Among 12 crystals that contain scandium, we look for an effective hole mass of 0.540 mₑ within 0.040 mₑ. Candidates are run one after another with LDA in CP2K 2026.2. The structures had been relaxed beforehand with PBE.

Earlier calculations give the band gap of each candidate, listed below.

| candidate | structure | band gap (eV) |
|---|---|---|
| Sc2AlN3 | C2/m | 0.32 |
| Sc4Zr3O12 | R-3 | 3.74 |
| Sc4Zr2TiO12 | R-3 | 2.95 |
| ScAlO3 | R3c | 4.61 |
| Y4ScInN6 | Cm | 0.55 |
| ScCrO3 | R32 | 1.10 |
| Sc8AlInN10 | P-1 | 0.41 |
| Sc6GaInN8 | Fmm2 | 1.18 |
| YScIn2N4 | Fmmm | 1.10 |
| Y2Sc2AlIn3N8 | P2 | 1.04 |
| Sc3Al2N5 | Immm | 0.43 |
| Sc2AlIn2BN6 | Cm | 1.30 |

Earlier results for crystals that contain scandium show that those with a larger band gap mostly have a larger effective hole mass. This guides the choice of candidates.

The first candidate is ScAlO3, with an effective hole mass of 1.097 mₑ.

Above target, so we choose a smaller band gap. Sc4Zr3O12 (3.74 eV) gives 1.415 mₑ.

Contrary to the rule of thumb, Sc4Zr3O12 moved further from the target. Band gap alone does not decide the outcome, and we carry on. With the result too high, we turn to Sc4Zr2TiO12, which has a smaller band gap (2.95 eV). Result: 1.161 mₑ.

The linear estimate from the last two results is a band gap of about 1.02 eV. Y2Sc2AlIn3N8, with 1.04 eV, is nearest among those left and gives 0.637 mₑ.

A linear estimate based on the last two results gives a band gap of about 0.69 eV. Of the remaining crystals, Y4ScInN6 is closest at 0.55 eV, and its result is 0.559 mₑ.

That matches the target of 0.540 mₑ, and the search among crystals stops here.